For YAl2InN4 (P-42m), I searched for the biaxial strain in the (110) plane that sets its density to 4.682 g/cm³, within 0.005 g/cm³, using PBE in GPAW. The settings available to me were limited to 0, +0.5, +1 and +1.5 %.

I began with +1 %, which gives 4.716 g/cm³. So far the value was too high. It is well established that stretching a crystal usually lowers its density, so the next setting to try was +1.5 %, and it gave 4.685 g/cm³. This is within the tolerance, so the search is over.